The question here is at which share of Au replaced by Ga the lattice parameter c of AuSn (NiAs type) reaches 5.4513 Å, within 0.0100 Å. Calculations with PBEsol in CP2K 2026.2 are used to answer it. Calculations are available only at the following settings: 0, 6.25, 12.5 and 25 %.

A first calculation at 25 % yields 5.3184 Å.

The opening run was placed at the edge of the range of settings. Its result fell short of the target, which leaves only the settings on one side to explore. Moving to 12.5 % gives 5.4578 Å. This is close enough to 5.4513 Å to end the search, which took two runs in total.